For MgZnO2 (P3m1), we look for the share of Mg replaced by Cd that brings the lattice parameter c to 5.1620 Å, allowing a tolerance of 0.0200 Å. Each run is a calculation with PBEsol in Quantum ESPRESSO. It is worth stating the constraint explicitly: the only settings available for runs are 0, 33.3, 66.7 and 100 %.

Starting at 33.3 %, we find 5.2361 Å. We are too high, but one run does not show which direction lowers the value. A second run at 0 % gives 5.1218 Å. No available setting meets the tolerance. The target of 5.1620 Å lies between the results for the neighbouring settings 0 % and 33.3 %, yet both miss it by too much. The nearest is 0 %, with 5.1218 Å, and linear interpolation places the target at roughly 12 %.